To determine the biaxial strain in the (100) plane that gives EuPd2Sn2 (P4/nmm) a strain normal to the plane of 0.715 % (within 0.200 %), I performed calculations with PBEsol in VASP. Calculations are available only at the following settings: -1.5, -0.75, +0.75 and +1.5 %.

I started the search at −1.5 %, where the value comes out as 1.656 %. It is known that a crystal that is stretched in a plane usually gets thinner across it. With the current value too high, this points me towards −0.75 %, where the result is 0.833 %. This lies within the tolerance of the target, so I end the search here, after two runs.